Finding the biaxial strain in the (0001) plane at which SiGe8C7 (P3m1) has the required volume per atom

The aim is to find the biaxial strain in the (0001) plane at which the volume per atom of SiGe8C7 (P3m1) comes to 13.85 Å³, within 0.03 Å³, using r2SCAN+rVV10 calculations in VASP. Calculations can be carried out only at the following settings: -0.8, 0, +0.8 and +1.6 %.

Starting at 0 %, the result is 13.64 Å³. Physically, stretching a crystal usually gives it more volume. The value so far being too low, the next run uses +0.8 % and produces 13.84 Å³. This meets the target: at +0.8 % the result is 13.84 Å³, after two runs in total.